## Band gap of GaIn3TeSe3 (Pm) as a function of biaxial strain in the (001) plane

At which biaxial strain in the (001) plane does GaIn3TeSe3 (Pm) reach a band gap of 0.810 eV, within 0.020 eV? This is determined by calculations with r2SCAN+D3(BJ) in GPAW. The data set contains runs at -2.25, -1.5, -0.75 and 0 % and at no other settings.

A first calculation at -1.5 % gives 0.954 eV. The value is above the target, and the direction of change is not yet known. A second run at 0 % gives 0.673 eV. A straight line through the last two runs reaches the target at about -0.73 %. The nearest available setting is -0.75 %, which gives 0.812 eV. This is within the tolerance, and the search ends.